### Finding the biaxial strain in the (001) plane at which YSc2InN4 (I-4m2) reaches a target density

For YSc2InN4 (I-4m2), the biaxial strain in the (001) plane is sought at which the density comes to 5.69 g/cm³, with a tolerance of 0.01 g/cm³. Each run is a PBEsol calculation in VASP 6.6.1. Calculations are available only at 0, +0.75, +1.5 and +2.25 %.

The first run, at 0 %, gives 5.87 g/cm³.
So far the value is too high. It is known that stretching a crystal usually lowers its density. The next run accordingly used +0.75 % and obtained 5.81 g/cm³.
A straight line through the previous two results crosses the target at about +2.25 %. Taking the nearest available setting, +2.25 %, yields 5.69 g/cm³.
The value falls within the tolerance, which ends the search after three runs.

The following table summarises every run discussed above, listed in the order of execution.

| strain (%) | density (g/cm³) |
|---|---|
| 0 | 5.87 |
| 0.75 | 5.81 |
| 2.25 | 5.69 |